This section determines the thickness of a film with (111) faces at which Al3Cu (Cu3Au type) attains a work function of 4.114 eV, with a tolerance of 0.010 eV. All runs use PBE in Quantum ESPRESSO. The available runs are limited to 4.5, 6.8, 9.1 and 11.4 Å.

At 11.4 Å, the calculation yields 3.979 eV. With the first run at the edge of the range and its value too low, one side of the range is closed. The next run is at 9.1 Å. Its value is 4.056 eV. A further step in the same direction is needed. The run at 6.8 Å gives 4.120 eV. The tolerance is satisfied. The search therefore ends.